I am searching for the pressure that brings the volume per atom of BaSeO4 (F-43m) to 18.1 Å³, within 0.1 Å³. Each run is a PBEsol calculation in Quantum ESPRESSO. My runs have to be done at one of 0, 2.5, 5, 7.5 and 10 GPa.

The first run, at 2.5 GPa, gives 17.2 Å³.

So far the result is too low. I know that pressure lowers the volume per atom, so the next setting to try was 0 GPa. It gave 18.0 Å³. Good enough: the result is within tolerance, and I made two runs in total.